# Reaching a target mean nearest-neighbour distance in Ag5Sn (R32) by adjusting the biaxial strain in the (10-10) plane

Using HSE12s in the unnamed code, we look for the biaxial strain in the (10-10) plane that brings the mean nearest-neighbour distance of Ag5Sn (R32) to 2.941 Å, with a tolerance of 0.006 Å. The available settings are limited to 0, +1.2, +2.4 and +3.6 %.

Starting at +1.2 %, the result is 2.929 Å. That is too low, and a single run doesn't tell us which way to go, so a second run is made at +2.4 %. It gives 2.896 Å. We went in the wrong direction, so we turn around and calculate at 0 %. The result is 2.958 Å. Neither 0 % nor +1.2 %, which are neighbours among the settings, gives a result within the tolerance, although the target of 2.941 Å lies between their results. The closest is +1.2 %, with 2.929 Å. A straight line between the two points reaches the target at about +0.7 %.